This brief searches 14 crystals that contain tellurium for a minimum direct gap of 0.874 eV within 0.050 eV. Candidates are calculated one by one with PBE+D3(BJ) in Quantum ESPRESSO 7.5. Structures come from an earlier relaxation with PBEsol. Listed below is the mean atomic mass of each candidate, known beforehand.

| candidate | structure | mean atomic mass (u) |
|---|---|---|
| ZnCdTe2 | P3m1 | 108 |
| CdTe | wurtzite | 120 |
| Cs2TeCl6 | Fm-3m | 67 |
| Cd3Te2Se | Imm2 | 112 |
| Cd4TeSeS2 | Cm | 90 |
| MgZnTe2 | R3m | 86 |
| AlCuTe2 | I-42d | 86 |
| MgCdTe2 | I-42d | 98 |
| MgZnCd2Te4 | P222_1 | 103 |
| Zn3CdTe3Se | Pmm2 | 96 |
| Cd3HgTe4 | P3m1 | 131 |
| Ga2CdTe4 | I-4 | 109 |
| MgZn2CdTe4 | Pm | 97 |
| CdTe | zinc blende | 120 |

Earlier results suggest that, within crystals that contain tellurium, the minimum direct gap is mostly smaller where the mean atomic mass is higher. This informs the next choice.

First comes MgCdTe2. Its minimum direct gap is 1.606 eV.

The last result is too high, so a crystal with a higher mean atomic mass comes next: CdTe (wurtzite), at 120 u. It gives 0.786 eV.

Below target. Next is Cd3Te2Se, whose mean atomic mass is lower, at 112 u. It returns 0.595 eV.

Against the rule of thumb, Cd3Te2Se lands further from the target. The mean atomic mass alone does not decide the outcome, and the search goes on. As the value is below the target, MgZnCd2Te4 is chosen next for its lower mean atomic mass of 103 u. It yields 1.249 eV.

A straight line through the last two results puts the target at a mean atomic mass of about 108 u. Of those left, ZnCdTe2 comes nearest (108 u) and gives 0.883 eV.

The search ends with this crystal, which meets the target after five runs.